For Y2TaNbO8 (C2), we want to find the strain along [100] under uniaxial stress at which the uniaxial stress comes to -2.4 GPa, within 0.4 GPa. We answer this with calculations using MACE-MPA-0 in MACE. The settings available to us are limited to -2.4, -1.2, +1.2 and +2.4 %, so the search has to stay within these values.

Our first calculation is at -2.4 %, and the result is -4.4 GPa. The value so far is too low. We know that more stretching needs more tensile stress, so the next setting should lie on the side this points to. We try +1.2 %, which gives 1.7 GPa.

A straight line through the last two runs reaches the target at about -1.2 %. The nearest setting available is -1.2 %, and it gives -2.1 GPa. This is close enough to the target of -2.4 GPa, so the search ends after three runs.

The table below lists every run described above, in the order in which it was made.

```
strain (%)  uniaxial stress (GPa)
-2.4                         -4.4
1.2                           1.7
-1.2                         -2.1
```